**AlGaIn2N4 (Pc): strain normal to the plane against biaxial strain in the (001) plane**

Aim: find the biaxial strain in the (001) plane at which AlGaIn2N4 (Pc) has a strain normal to the plane of 0.43 %, within 0.09 %. Method: PBEsol, run in VASP 6.6.1. The available settings are -1.6, -0.8, +0.8 and +1.6 %, and no others.

The first run, at +1.6 %, gives -0.84 %. +0.8 % is tried next because the value so far is too low and a crystal that is stretched in a plane usually gets thinner across it. The result is -0.43 %. The last two runs, joined by a straight line, point to about -0.88 %. The run is made at -0.8 %, the nearest setting, and gives 0.44 %. That meets the target of 0.43 % within the tolerance, so no further runs are needed.